## K2AgBi (Cmcm): finding the share of K replaced by Cs that gives a target volume per atom

This section finds the share of K replaced by Cs that gives K2AgBi (Cmcm) a volume per atom of 46.0 Å³, within 0.5 Å³. All runs used PBE as implemented in VASP 6.6.1. Only 0, 25, 75 and 100 % are available as settings for the runs.

At 25 %, the result is 39.5 Å³. This is too low. To find the direction, we made a second run at 0 %, which gives 37.1 Å³. A straight line through the last two runs reaches the target at about 93 %. The nearest available setting is 100 %, which gives 46.1 Å³. This meets the target within the tolerance. The search required three runs.